Task: find the pressure that gives Sc2GaN3 (Immm) a minimum optical phonon frequency of 135.4 cm⁻¹, within 4.0 cm⁻¹. The answer comes from PBE calculations done in VASP. The search is limited to the settings 0, 5, 10 and 20 GPa, since runs are possible there and nowhere else.

At 5 GPa, the first value is 111.0 cm⁻¹. The result is too low, but a single run does not show the direction. The next run, at 10 GPa, gives 136.5 cm⁻¹. With 136.5 cm⁻¹ at 10 GPa, the target of 135.4 cm⁻¹ is met. In total, two runs were made. Interpolated between the runs, 135.4 cm⁻¹ itself lies at about 9.78 GPa.